## Thickness of a film with (11-20) faces as a means of setting the work function of InTl (R-3m)

The aim here is to find the thickness of a film with (11-20) faces for which InTl (R-3m) has a work function of 3.709 eV, within 0.010 eV, using PBE calculations in VASP. Runs are limited to 5.2, 7, 8.7 and 10.4 Å, and no intermediate settings are available.

A first calculation is made at 5.2 Å and gives 3.837 eV. At the extreme setting used first, the value was too high. Settings on one side are therefore the only ones left, and 7 Å was tried next. It gave 3.711 eV. The result of 3.711 eV at 7 Å is within the tolerance, which completes the search after two runs.